## Setting the strain normal to the plane of MgZn4S5 (R3m) by adjusting the biaxial strain in the (0001) plane

Here the goal is a strain normal to the plane of 1.988 % for MgZn4S5 (R3m), within 0.200 %, and the setting to vary is biaxial strain in the (0001) plane. All runs use PBEsol in VASP. As for the grid, it covers -3, -1.5, +1.5 and +3 % and nothing in between, since no other settings could be run.

At -1.5 %, the first calculation comes out at 0.999 %.

Given that a crystal that is stretched in a plane usually gets thinner across it and that the result is too low, -3 % is next. That run returned 2.041 %.

That is within tolerance of the target, so the search stops here.

Between the runs, an interpolation puts exactly 1.988 % at roughly -2.92 %.